Finding the thickness of a film with (110) faces at which MgO (rock salt) reaches a given minimum direct gap

The task is to find the thickness of a film with (110) faces at which MgO (rock salt) has a minimum direct gap of 4.507 eV, within 0.004 eV, using PBE0@PBE in GPAW. Relaxation of the crystal structures was done first, with r2SCAN. Calculations are available only at the following settings: 6, 10.4, 14.9 and 19.3 Å.

At 19.3 Å, the first run yields 4.514 eV.

A value that is too high at an extreme setting leaves one direction open. The search moves to 14.9 Å, which gives 4.505 eV.

This is within the tolerance, which ends the search after two runs.